**Locating the volume per atom at which Ga (fcc) attains a prescribed pressure**

We ask what volume per atom brings the pressure of Ga (fcc) to -1.6 GPa, allowing a deviation of 0.4 GPa. The answer is sought through calculations with RPBE in the unnamed plane-wave code. At our disposal are runs at the settings 18.11, 19.683, 19.684, 20.472, 21.259 and 22.047 Å³ and at no others, and it is within this set that the answer has to be found.

The first run, at 19.684 Å³, gives -0.1 GPa. It is known that a smaller volume means a higher pressure. With the current value too high, this fixes the side on which the search must continue, and the run with 20.472 Å³ returned -1.6 GPa. That meets the target. The setting sought is 20.472 Å³, with a result of -1.6 GPa, found in two runs.